# Search among crystals that contain sodium for a target volume per atom

The aim is to identify which of 9 crystals that contain sodium has a volume per atom of 31.969 Å³ within 0.800 Å³. Candidates are calculated one after another with PBEsol in the unnamed plane-wave code. For all candidates, the mean atomic mass is available in advance, as listed below.

```
candidate	structure	mean atomic mass (u)
Na8Ti3SnO12	C2	26.59
NaCdP	P6_3mc	55.46
NaLaZr2O6	Amm2	44.03
KNaNiF4	I4mm	28.11
CsNaOs4O12	I-4m2	61.60
NaGa2AgTe4	I-4	97.59
Na4Ag5P3	P-1	60.35
Na3LiC2O6	Cm	16.33
KNaCr2F8	Immm	26.51
```

Among crystals that contain sodium, earlier results show that the volume per atom is mostly larger where the mean atomic mass is higher. The candidates are chosen with this in mind.

For Na3LiC2O6, the first candidate, the calculated volume per atom is 11.485 Å³.

This result is below the target, so a crystal with a higher mean atomic mass is taken next: CsNaOs4O12, whose mean atomic mass is 61.60 u. It gives 14.261 Å³.

The last result falls short of the target. A candidate with a higher mean atomic mass is therefore calculated: NaGa2AgTe4 (97.59 u), which yields 31.676 Å³.

This crystal is therefore accepted as the one looked for, and the search is concluded.